# Locating a crystal with a chosen substitution energy among bismuth-doped crystals

The question here is which of 11 bismuth-doped crystals has a substitution energy of 5.53 eV to within 0.20 eV. We calculate the substitution energy candidate by candidate with r2SCAN+D3(BJ), using VASP. Each candidate's change in volume per atom is already available from earlier calculations, and we list these values here.

| candidate | crystal structure | defect | change in volume (%) |
|---|---|---|---|
| MoSeS | P-6m2 | Bi-doped, cell of 24 atoms | 5.296 |
| GaS | P6_3/mmc | Bi-doped, cell of 32 atoms | 3.518 |
| TiS2 | CdI2 type | Bi-doped, cell of 27 atoms | 3.580 |
| Sb2AsS2 | C2/m | Bi-doped, cell of 30 atoms | 2.471 |
| WMo3S8 | Imm2 | Bi-doped, cell of 24 atoms | 5.493 |
| ZrHfTeSe3 | P3m1 | Bi-doped, cell of 24 atoms | -0.383 |
| GaIn3Te2Se2 | P3m1 | Bi-doped, cell of 32 atoms | -0.362 |
| Sn4Se5S3 | Cm | Bi-doped, cell of 24 atoms | 1.264 |
| HfS3 | P2_1/m | Bi-doped, cell of 32 atoms | 2.772 |
| GaSe | R3m | Bi-doped, cell of 28 atoms | 1.333 |
| InSe | P-6m2 | Bi-doped, cell of 32 atoms | 1.227 |

We are guided by earlier results for bismuth-doped crystals, in which a larger change in volume per atom mostly came with a higher substitution energy.

For Bi-doped GaIn3Te2Se2, the first candidate, we obtain 1.47 eV.

To bring the result up, we pick a crystal with a larger change in volume per atom, namely Bi-doped TiS2 (3.580 %), and obtain 5.02 eV.

This is too low, so we turn to a crystal with a larger change in volume per atom: Bi-doped MoSeS, whose change in volume per atom is 5.296 %. It gives 5.54 eV.

The result falls within the tolerance, so this is the crystal the search was after.